### Searching crystals of space group Amm2 for a given density

We seek, among 12 crystals of space group Amm2, a crystal whose density is 3.022 g/cm³, to within 0.300 g/cm³. Candidates are calculated one after another with PET-OMat-S in UPET 0.3.1. We know the mean atomic mass of all candidates beforehand. It is given in the table.

```
candidate,mean atomic mass (u)
CoPdSi,64
TiTaNb2Rh4,103
Hf3CoPd2Ge3,114
Pd4Pt2Si3,100
Co3Pd2RuSi3,64
Al5CoNi3Ru,47
YCoC2,43
KNaTa2O6,52
LaScSb4,112
Mg6SnAs,42
WMoO6,47
Si2Ge3Sn2C,65
```

The choice is guided by a trend seen in earlier results for crystals of space group Amm2. In these, the density is mostly higher where the mean atomic mass is higher. For Pd4Pt2Si3, the first candidate, the calculation yields 11.343 g/cm³. The value lies above the target. A lower mean atomic mass is called for, and Mg6SnAs, at 42 u, gives 3.131 g/cm³. The result falls within the tolerance around the target. This crystal is therefore the one looked for, found after two runs.